**Setting the density of TaSbO5 (I4mm) by pressure**

We need the pressure that brings the density of TaSbO5 (I4mm) to 5.07 g/cm³, within 0.02 g/cm³. Runs are made with r2SCAN in VASP. The calculations cover 0, 2, 4 and 8 GPa. No other settings are available.

The first run is at 2 GPa. It gives 5.00 g/cm³. It is known that pressure raises the density. The value is too low, so 4 GPa is the next setting. It gives 5.08 g/cm³. The target was 5.07 g/cm³. This result is within the tolerance, so the search stops.